The Young's modulus of Ge (diamond) is to be brought to 148 GPa, within 2 GPa, by choosing the share of Ge replaced by Si. Each run is an r2SCAN calculation in the unnamed code. The runs are restricted to 0, 37.5, 50, 87.5 and 100 %, and no other settings are available.

The first run, at 100 %, gives 166 GPa. The first run, at the outermost setting, gave a value that is too high. With that, the search can only move in one direction. Next comes 50 %, with a result of 153 GPa. A straight line through the last two runs reaches the target at about 31 %. The nearest available setting is 37.5 %, which gives 148 GPa. This is within the tolerance of the target, so the search ends here.